Sought: the strain along [001] under uniaxial stress that gives NiPt3Si2Ge2 (Pm) a uniaxial stress of 3.37 GPa ± 0.40 GPa. Method: r2SCAN. Program: VASP. Calculations are available only at -2.4, -1.2, +1.2 and +2.4 %.

At -1.2 %, the calculation yields -1.87 GPa. It is known that more stretching needs more tensile stress. As the value so far is too low, the search continued with +1.2 %. The result was 1.74 GPa. By a linear estimate from the two latest runs, the target lies at about +2.3 %. The run is made at +2.4 %, the nearest possible setting, and gives 3.13 GPa. This satisfies the tolerance for the target value 3.37 GPa, and the search ends after three runs.